The question considered here is which strain along [0001] under uniaxial stress gives Al5As2P3 (R3m) a band gap of 1.25 eV, to within 0.01 eV. It is answered with PBE calculations carried out in the unnamed code. The set of settings at which calculations were possible is limited to -1, 0, +1 and +2 %.

At 0 %, the initial run yields 1.32 eV. As the value is too high and the direction of change is not yet known, a further calculation is performed at −1 %. It gives 1.34 eV. The change took the value further from the target. Reversing direction, a run at +1 % gives 1.29 eV. A straight line through the preceding two runs meets the target at approximately +2.6 %. Since +2 % is the nearest setting available, the calculation is made there, giving 1.25 eV. This lies within the tolerance around the target of 1.25 eV, and the search ends after four runs.